Out of 17 films that contain sulfur, I want one whose work function comes to 3.13 eV within 0.10 eV. The calculations use PBEsol in VASP 6.6.1, and I do them for one candidate at a time.

Earlier calculations give the mean nearest-neighbour distance for each candidate, as follows.

```
candidate	crystal structure	film	mean nearest-neighbour distance (Å)
ScS(110)	rock salt	5.5 Å	2.51
LaS(001)	rock salt	14.5 Å	2.85
Ni3S2(0001)	R32	7.0 Å	2.19
Cd3Se2S(11-20)	P-3m1	5.9 Å	2.71
GaMo4S8(001)	F-43m	4.8 Å	2.30
Pt6Te5S(010)	Cm	5.8 Å	2.51
CrAgS2(11-20)	R3m	3.5 Å	2.30
Hf3Sb2S3(10-10)	P-62m	12.5 Å	2.52
CoNiS2(10-10)	P-3m1	11.6 Å	2.23
Ce2SO2(11-20)	P-3m1	3.9 Å	2.28
ZrSiS(100)	P4/nmm	5.3 Å	2.54
PtS(101)	P4_2/mmc	6.0 Å	2.25
YScS2(001)	–	11 Å, Sc at the surface	2.61
Bi3Se2S(11-20)	P-3m1	9.0 Å	2.72
Ba2EuS3(001)	–	9 Å, Ba at the surface	2.84
Y2ScS3(001)	–	8 Å, Y at the surface	2.57
Eu2TeS(110)	P4/mmm	6.1 Å	2.91
```

Earlier results for films that contain sulfur show that those with a larger mean nearest-neighbour distance mostly have a smaller work function. This relation guides the choice among the candidates. First run: Cd3Se2S(11-20), giving 5.00 eV. Above the target, so next comes Eu2TeS(110), whose mean nearest-neighbour distance is larger at 2.91 Å. It gives 3.12 eV. The result meets the target value 3.13 eV, so this is the crystal I was looking for.